We're looking among 9 crystals with the rock-salt structure for one with a mean nearest-neighbour distance of 2.45 Å, to within 0.05 Å. We work through them one by one, using MS2 in GPAW.

For guidance, this is the known mean atomic mass of each candidate:

```
candidate	mean atomic mass (u)
RbI	106.2
RbCl	60.5
NbN	53.5
ZnO	40.7
RbBr	82.7
YSb	105.3
LaO	77.5
AlN	20.5
LaSb	130.3
```

So to pick the next candidate, we lean on what earlier results show for crystals with the rock-salt structure: those with a higher mean atomic mass mostly have a larger mean nearest-neighbour distance.

1. The first candidate is RbBr, which gives 3.47 Å.
2. Since the result is above the target, we pick ZnO with its lower mean atomic mass of 40.7 u. That gives 2.14 Å.
3. A straight line through the last two results puts the target at a mean atomic mass of about 50.5 u. The closest remaining candidate is NbN, at 53.5 u, and it gives 2.20 Å.
4. Since the result is below the target, we pick RbCl with its higher mean atomic mass of 60.5 u. That gives 3.30 Å.

So here's where we ended up after four runs. Going by the results and the rule we searched with, the crystal we want should have a mean atomic mass between 53.5 u and 60.5 u. None of the candidates we haven't tried falls in that window, though. The closest we got was NbN, at 2.20 Å.